# A volume per atom target and a screen of crystals of 5 elements

Among 12 crystals of 5 elements, which one reaches a volume per atom of 26.904 Å³, within 0.600 Å³? Candidates are calculated one by one with PET-MAD-S 1.6+D3(BJ) in UPET 0.3.1. Below is the mean atomic mass of each candidate, which is known in advance.

```
candidate,mean atomic mass (u)
Zn4SiGeSn2N8 (P1),44
Li6La2SeC2S (Cm),38
Ti2PdPtSiGe (P-4m2),83
HgH4C3NF2 (P-1),27
Al2Ga4SbAs4P (C2),65
Ba2Cd2BiAsF2 (P4mm),103
Al4Cu4Te3SeS4 (P1),60
Al2AsPSe4S4 (P-4),50
CuH4C5SN3 (P2_1),14
Mg2Ag4Ge2Te5S3 (P1),85
Sc2GaInB2N6 (C2),32
Mg2Cd2TeSeS2 (Pm),68
```

To pick the next candidate, it helps that earlier results for crystals of 5 elements show the volume per atom mostly rising with the mean atomic mass: a higher mean atomic mass tends to mean a larger volume per atom. For HgH4C3NF2, the first candidate, the calculation gives 9.904 Å³. To bring the value up, Mg2Ag4Ge2Te5S3 is next, as its mean atomic mass is higher (85 u). The result is 27.188 Å³. This crystal matches 26.904 Å³ within tolerance, which ends the search.